Using Stillinger-Weber in LAMMPS 22 Jul 2025, we determine the biaxial strain in the (010) plane at which Cd4TeS3 (Amm2) attains a volume per atom of 26.905 Å³, to within 0.060 Å³. We compute this quantity only at 0, +1, +2 and +3 %.

A first calculation at +3 % gives 28.062 Å³. With the current value too high, we turn to +1 %, because stretching a crystal usually gives it more volume. This run yields 27.304 Å³. From a linear estimate, the target lies at about −0.1 %. The nearest setting we can use is 0 %, and it yields 26.930 Å³. This run satisfies the tolerance and completes the search.